**Screening crystals that contain aluminium by mean nearest-neighbour distance**

Candidates from a set of 16 crystals that contain aluminium are calculated one at a time with SevenNet-l3i5+D3(BJ) in SevenNet, until one shows a mean nearest-neighbour distance of 2.6794 Å within 0.0400 Å.

The following table gives the mean atomic mass of each candidate, available before the search.

| candidate | structure | mean atomic mass (u) |
|---|---|---|
| RbHf2AlS5O | Amm2 | 65 |
| AlInO3 | Imma | 38 |
| YSc2AlSi4O14 | C2 | 25 |
| Al4In4Sb4As3P | R3m | 82 |
| AlGa2In3Se4S2 | Cm | 74 |
| YAl2InO6 | R3 | 35 |
| AlGa2N3 | Immm | 35 |
| Al2Cd2Se5 | P-3m1 | 75 |
| AlGaCu2O4 | P2/m | 36 |
| AlGa2InS6 | R3 | 47 |
| AlAs | wurtzite | 51 |
| ScAlSi2O7 | C2 | 22 |
| InAlSb2 | I-42d | 96 |
| TaNbAl2N4O2 | P1 | 42 |
| Al2GaP3 | Imm2 | 36 |
| AlIn3Sb2P2 | R3m | 85 |

The choice follows a trend from earlier results for crystals that contain aluminium: those with a higher mean atomic mass mostly show a larger mean nearest-neighbour distance.

1. The first candidate, RbHf2AlS5O, gives 2.2956 Å.
2. The value falls short of the target, and we choose InAlSb2, whose mean atomic mass is higher at 96 u. It gives 2.7063 Å.

This crystal is the one sought, and the search ends.